Task: find the strain along [001] under uniaxial stress at which the volume per atom of Sr2NiTeO6 (I4/m) reaches 12.780 Å³, within 0.005 Å³. Each trial is a PBE calculation in the unnamed code. The settings that can be run are -1, -0.5, 0, +0.5 and +1 %, and nothing in between.

We start at -1 % and obtain 12.750 Å³. So far the result is too low, and it is known that stretching a crystal usually gives it more volume. The search therefore continues with 0 % and obtains 12.794 Å³.

A straight line through the last two runs reaches the target at about -0.32 %. The nearest available setting is -0.5 %, which gives 12.771 Å³. Between the neighbouring settings -0.5 % and 0 %, the results bracket 12.780 Å³, yet both miss the tolerance. Of the two, -0.5 % comes closest with 12.771 Å³. Interpolating linearly, the target would be reached near -0.30 %.

The table below lists every run described above, in the order in which they were made.

| strain (%) | volume per atom (Å³) |
|---|---|
| -1 | 12.750 |
| 0 | 12.794 |
| -0.5 | 12.771 |